Our question is which of 14 films that contain sulfur has an electron affinity of 4.28 eV, allowing a tolerance of 0.10 eV. We calculate the electron affinity with HSE06@PBE in GPAW 26.7.0, one candidate after another. For these calculations we started from crystal structures that had been relaxed with r2SCAN. For each candidate we also know the band gap from previous calculations. These values are collected in the following table.

```
candidate       crystal structure    film  band gap (eV)
BaZrS3(100)                  Pnma  14.2 Å            2.4
MgS(001)                rock salt   7.8 Å            3.8
Sr2SeS(110)                P4/mmm   6.2 Å            3.7
KBiS2(11-20)                 R-3m   4.2 Å            3.1
CsCSN(100)                   Pnma   4.0 Å            5.2
RbYS2(11-20)                 R-3m   4.1 Å            4.0
MgZn4S5(100)                 Imm2   3.8 Å            4.1
KAuS(100)                    Cmcm   6.3 Å            3.1
NaYS2(11-20)                 R-3m   6.0 Å            2.9
Zn2CdSeS2(100)              I-4m2   9.9 Å            2.7
BaS(11-20)              NiAs type   4.4 Å            3.5
Ca3SeS2(11-20)              P-6m2   8.0 Å            3.2
InAgS2(100)                Pna2_1  10.5 Å            1.9
Cd3Se2S(010)               Cmc2_1  11.0 Å            2.0
```

Earlier work on films that contain sulfur shows a trend that helps here, since a larger band gap tends to come with a smaller electron affinity. Following this trend, we can pick the next candidate more sensibly.

To get started, we calculate MgZn4S5(100) and obtain 2.93 eV.

That falls short of the target, so we move to a smaller band gap and calculate KBiS2(11-20) (3.1 eV). The result is 1.90 eV.

The rule of thumb did not work for KBiS2(11-20), whose result lies further from the target. The band gap is evidently not the whole story, and we keep searching. Since the result is too low, the next candidate should have a smaller band gap. InAgS2(100), at 1.9 eV, gives 4.63 eV.

From a linear estimate based on the last two results, the target lies at a band gap of about 2.1 eV. Among those left, Cd3Se2S(010) is nearest (2.0 eV) and gives 4.31 eV.

Since this result falls within the tolerance, we have found the crystal that matches 4.28 eV, after four runs.